To find a density of states near the Fermi level of 0.44 states/eV per atom within 0.01 states/eV per atom among 9 elemental crystals, the candidates are calculated one by one with PBE+D3 in GPAW 26.7.0. Earlier calculations provide the volume per atom for all candidates. These values are collected below.

```json
[
  {"candidate": "Cd (hcp)", "volume per atom (Å³)": 21.50},
  {"candidate": "In (hcp)", "volume per atom (Å³)": 26.47},
  {"candidate": "In (I4/mmm)", "volume per atom (Å³)": 26.31},
  {"candidate": "In (P6/mmm)", "volume per atom (Å³)": 26.67},
  {"candidate": "Ga (fcc)", "volume per atom (Å³)": 18.26},
  {"candidate": "Si (I4_1/amd)", "volume per atom (Å³)": 15.16},
  {"candidate": "Se (Pm-3m)", "volume per atom (Å³)": 22.12},
  {"candidate": "Al (fcc)", "volume per atom (Å³)": 16.09},
  {"candidate": "Cd (P6/mmm)", "volume per atom (Å³)": 22.31}
]
```

Earlier results for elemental crystals show that those with a larger volume per atom mostly have a higher density of states near the Fermi level. This guides the choice of candidates.

First, Al is calculated, giving a density of states near the Fermi level of 0.41 states/eV per atom.

The result lies below the target. The search therefore moves to Cd (hcp), whose volume per atom is larger at 21.50 Å³, and obtains 0.24 states/eV per atom.

The value for Cd (hcp) departs from the expected trend and moves away from the target. This shows that the volume per atom is not the sole influence. The search continues. To raise the value, the next candidate is In (P6/mmm), with a larger volume per atom of 26.67 Å³. Its result is 0.53 states/eV per atom.

A straight line through the last two results places the target at a volume per atom of about 25.07 Å³. Of the remaining candidates, In (I4/mmm) comes closest with 26.31 Å³, and it gives 0.44 states/eV per atom.

With this result the search for a crystal matching 0.44 states/eV per atom is complete.